### Effect of strain along [001] under uniaxial stress on the band gap of Ba2HfPbO6 (P4/mmm)

The question is which strain along [001] under uniaxial stress brings the band gap of Ba2HfPbO6 (P4/mmm) to 0.749 eV, within 0.030 eV. It is answered with r2SCAN in the unnamed plane-wave code. Values are available at -2.4, -1.2, 0, +1.2 and +2.4 %. Other settings have no entries.

Run 1 is at 0 %. The result is 0.830 eV.
This is too high. One run does not show which way to go, so a second run is made at −2.4 %. It gives 1.126 eV.
Drawing a straight line through the last two results puts the target near +0.7 %. The closest setting we can use is +1.2 %. The result is 0.694 eV.
The results for 0 % and +1.2 % lie on either side of 0.749 eV. No setting lies between them. Neither result is within the tolerance. The best one is +1.2 %, which gives 0.694 eV. A straight line gives about +0.7 % for the target.